The question here is at which biaxial strain in the (0001) plane the mean nearest-neighbour distance of Ga4C (R-3m) reaches 2.0499 Å, within 0.0006 Å. Calculations with r2SCAN in GPAW 26.7.0 answer it. One thing to be aware of is that the setting cannot be varied freely. Runs are possible at -1, -0.5, 0, +0.5 and +1 % and at no other values.

I started at 0 %, which gives 2.0532 Å. The current result is too high, and stretching a crystal usually moves its atoms apart. Putting those two together, the next setting to try was -1 %. It gave 2.0470 Å.

From the last two runs, a linear estimate gives about -0.53 %. Taking the nearest available setting, -0.5 %, the result is 2.0501 Å. That is close enough to 2.0499 Å, so no further runs were needed.